## Screening of crystals that contain calcium by shear modulus

To identify which of 8 crystals that contain calcium had a shear modulus of 33.83 GPa within 2.00 GPa, the candidates were calculated individually with PET-OMAD-S in UPET 0.3.1.

Values of the volume per atom for each candidate were available from earlier calculations and are listed in the following table.

```
candidate           volume per atom (Å³)
Ca2AsCl (R-3m)                     25.64
NaCa6LiN2 (P-6m2)                  28.14
Ca6Sb3Br2Cl (P31m)                 34.07
Ca4SiBr4 (P-43m)                   34.43
SrCaCu4Si4 (Cmmm)                  16.29
SrCa3Se4 (Pm-3m)                   26.48
CaRu2Ge2 (I4/mmm)                  17.68
CaSi2 (P4_132)                     21.06
```

For crystals that contain calcium, previous results indicated that the volume per atom and the shear modulus mostly moved in opposite directions, those with a larger volume per atom having a lower shear modulus. This informed the selection.

CaSi2 was calculated first, and its shear modulus was found to be 13.41 GPa. Being too low, the result led to the choice of SrCaCu4Si4, a crystal with a smaller volume per atom of 16.29 Å³, which yielded 59.82 GPa. A linear estimate based on the last two results gave a volume per atom of about 18.96 Å³. The candidate CaRu2Ge2, with 17.68 Å³, was closest and resulted in 51.26 GPa. The search ended without a match. The results so far, together with the rule that guided the search, placed the volume per atom of the wanted crystal between 17.68 Å³ and 21.06 Å³, but none of the untried candidates had a volume per atom in that range. The closest result was that of CaRu2Ge2, at 51.26 GPa.